This section searches for the thickness of a film with (110) faces that brings the band gap of InAs (zinc blende) to 0.8 eV, within 0.1 eV. All runs use PBEsol in Quantum ESPRESSO. For this question, the available settings are 4.3, 8.6, 12.9 and 17.2 Å, and we cannot compute any values in between.

We start at 17.2 Å and obtain 0.4 eV. I start at one end of the range, and the result falls short. This leaves settings on one side only. With 8.6 Å, the value becomes 0.8 eV. The search stops here, with two runs in total, because this value matches 0.8 eV closely enough.